At which biaxial strain in the (001) plane does the strain normal to the plane of Mg2Cd2Te2SeS (Pmm2) reach -1.4 %, within 0.1 %? This is determined by calculations with PBE in GPAW 26.7.0. No settings other than -1, -0.5, +0.5 and +1 % were considered in the calculations.

A first run is made at -1 %. It gives 1.4 %. The next run used +0.5 %, which gave -0.7 %. This setting was chosen on the side indicated by physics, since a crystal that is stretched in a plane usually gets thinner across it and the preceding value was too high. A straight line through the last two runs reaches the target at about +1.00 %. The nearest available setting is +1 %, which gives -1.4 %. This value lies within the tolerance, so the search was concluded after three runs.

All runs described above are listed in the table below, in the order in which they were carried out.

```
strain (%)	normal strain (%)
-1	1.4
0.5	-0.7
1	-1.4
```